In this example we had 10 crystals of space group P-3m1 and wanted to find one with a band gap of 0.327 eV, within 0.070 eV. We calculated the band gap with LDA in Elk 10.4.9, one candidate at a time. As a first step, done beforehand, the crystal structures had been relaxed with r2SCAN+rVV10.

To guide the search, we used the mean atomic mass, which was already known for all candidates. The table below gives it.

\begin{tabular}{lr}
\hline
candidate & mean atomic mass (u) \\
\hline
Sc2Ge2O5 & 35.0 \\
Ga2Ge2Te5 & 102.5 \\
GeSnTe4 & 117.0 \\
GeH & 36.8 \\
Ga2Pb2Te5 & 132.4 \\
Lu2Ge2O5 & 63.9 \\
GeSnSe4 & 84.5 \\
NiPtO4 & 53.0 \\
HC & 6.5 \\
SiH & 14.5 \\
\hline
\end{tabular}

We used a trend seen in earlier results for crystals of space group P-3m1: those with a higher mean atomic mass mostly had a smaller band gap. This guided which candidate we picked.

Our first calculation was for Sc2Ge2O5, which gave 0.968 eV. The result was above the target. We therefore picked Lu2Ge2O5, with a higher mean atomic mass of 63.9 u, and got 0.565 eV. Using a linear estimate from the last two results, we expected the target at a mean atomic mass of about 81.0 u. Among the remaining candidates, GeSnSe4 was nearest, at 84.5 u. It gave 0.000 eV. At this point the search stopped without a match. Based on the results so far and the rule that guided the search, the crystal we wanted should have had a mean atomic mass between 63.9 u and 84.5 u, but none of the untried candidates fell in that range. The closest result came from Lu2Ge2O5, with 0.565 eV.